Target: a lattice parameter c of 8.517 Å ± 0.030 Å for YVSe2O2 (P-4m2). The setting varied is pressure, and each run is a PBE calculation in Quantum ESPRESSO. The available settings are limited to 0, 1.5, 3 and 6 GPa.

Run 1 is at 0 GPa and gives 9.140 Å. The value so far is too high. Since pressure usually shortens the lattice parameters, the next run used 3 GPa, which gave 8.721 Å. The change was in the right sense but insufficient, so 6 GPa is tried, with a result of 8.515 Å. That lies close enough to 8.517 Å, and the search stops after three runs. By interpolation, the value of exactly 8.517 Å corresponds to roughly 5.97 GPa.